The uniaxial stress of ZrTiGe2 (Amm2) was to be brought to -1.027 GPa, within 0.100 GPa, by choice of the strain along [100] under uniaxial stress. The runs used PBE in CP2K 2026.2. The set of settings was fixed in advance at -1.5, -0.75, +0.75 and +1.5 %, so runs could be made at these values only.

The search began at +0.75 %, which gave 0.683 GPa. The value so far was too high. Since more stretching needs more tensile stress, the next run used -1.5 %, which gave -1.292 GPa.

With the target between the values at -1.5 % and +0.75 %, the next run was placed at -0.75 %. It gave -0.680 GPa. The search stopped here with no setting inside the tolerance. The target, -1.027 GPa, lay between the results of the adjacent settings -1.5 % and -0.75 %, and neither was within the tolerance. Of the two, -1.5 % was closer, with -1.292 GPa. A straight line between the results met the target at about -1.18 %.